In this exercise we look among 15 crystals that contain cobalt for one with a mean nearest-neighbour distance of 2.383 Å, within 0.030 Å. The mean nearest-neighbour distance is calculated for one candidate at a time with CHGNet 0.3.0 in the chgnet package.

We can use the mean atomic mass, which is already known for all candidates, and which the table below lists.

| candidate | mean atomic mass (u) |
|---|---|
| CoCu2Pd3Sn6 (P-3m1) | 101.5 |
| Na2FeCoF6 (C2/m) | 27.5 |
| CoPdF4 (Cmmm) | 40.2 |
| YCo2 (cubic Laves) | 68.9 |
| TiCo6Si3Ge3 (P3m1) | 54.1 |
| TiCo6Ge6 (P6/mmm) | 64.4 |
| LaCoSi (P4/nmm) | 75.3 |
| CoNiSi4 (P4/mmm) | 38.3 |
| MnCoSi (Pnma) | 47.3 |
| Ca3TiCoO6 (R-3c) | 29.4 |
| Rb2CoF6 (Fm-3m) | 38.2 |
| CoNi2Sn6 (I4/mmm) | 98.7 |
| Mg2Co3GeO6 (P3m1) | 32.8 |
| Mn3Ga2Co6Sn (P-3m1) | 64.7 |
| ZrCoH3 (Cmcm) | 30.6 |

For crystals that contain cobalt, earlier results suggest that a higher mean atomic mass mostly goes with a larger mean nearest-neighbour distance. This trend helps us decide which candidate to try next. The first candidate is Na2FeCoF6, and the calculation gives 2.124 Å. That falls short of the target, so we move to MnCoSi, which has a higher mean atomic mass of 47.3 u. The calculation gives 2.337 Å. From the last two results, a linear estimate gives a mean atomic mass of roughly 51.6 u. Among the candidates left, TiCo6Si3Ge3 is nearest with 54.1 u. The result is 2.374 Å. That makes this crystal the one sought, and no further candidates need to be checked.